Among 13 crystals of space group I-4, one is sought with a maximum zone-centre phonon frequency without LO shift of 416 cm⁻¹, within 30 cm⁻¹. Since each maximum zone-centre phonon frequency without LO shift must be calculated with PET-OMAD-S in UPET, the candidates are taken one by one.

Earlier calculations give the volume per atom for each candidate, as shown below.

\begin{tabular}{lr}
\hline
candidate & volume per atom (Å³) \\
\hline
MgIn2GeN4 & 13.52 \\
AlPO4 & 15.79 \\
Si5SnN8 & 10.47 \\
Cu2ZnSnS4 & 19.40 \\
KLi3H8N4 & 10.36 \\
GaAuSnS4 & 22.92 \\
HfZnCu2Se4 & 22.37 \\
MoSnSe4 & 29.87 \\
TiSnS4 & 25.68 \\
Li2AlGaSe4 & 22.94 \\
Na2CuPS4 & 20.42 \\
Li2SnPbTe4 & 35.33 \\
In2CdSe4 & 28.21 \\
\hline
\end{tabular}

Among crystals of space group I-4, a larger volume per atom has mostly been found together with a lower maximum zone-centre phonon frequency without LO shift in earlier results. The search makes use of this.

The calculation for Li2SnPbTe4, the first candidate, yields 335 cm⁻¹. The value is below the target, which points to a smaller volume per atom. Accordingly, MoSnSe4 (volume per atom 29.87 Å³) is calculated and gives 325 cm⁻¹. For MoSnSe4, the value moved away from the target, contrary to the rule of thumb. Evidently the volume per atom does not decide the outcome alone, and the search goes on. Since the value lies below the target, In2CdSe4 follows, with its smaller volume per atom of 28.21 Å³. It yields 214 cm⁻¹. The result for In2CdSe4 moved away from the target, against the rule of thumb, so the volume per atom is not all that counts. The search continues. Since the value lies below the target, TiSnS4 follows, with its smaller volume per atom of 25.68 Å³. It yields 418 cm⁻¹. The result falls within the tolerance, and the search among the crystals stops here after four runs.